**Which biaxial strain in the (100) plane gives HfTi2NbN4 (P4mm) the strain normal to the plane we want?**

At which biaxial strain in the (100) plane does the strain normal to the plane of HfTi2NbN4 (P4mm) reach -0.7 %, within 0.1 %? I answer this with PBEsol calculations in VASP 6.6.1. For this exercise, runs are possible at -1.5, -0.75, +0.75 and +1.5 % only.

I start at -0.75 % and get 0.5 %. The value so far is too high. Since a crystal that is stretched in a plane usually gets thinner across it, I know which side to search on, and I try +1.5 % next. It gives -1.0 %. Drawing a straight line through the last two results, I expect the target near +1.05 %. I run the closest available setting, +0.75 %, and get -0.5 %. The search ends without a match. The target of -0.7 % lies between the results for +0.75 % and +1.5 %, which are neighbours, yet both miss the tolerance. I report +0.75 % as the closest, with -0.5 %. Interpolating linearly between the two gives about +1.05 %.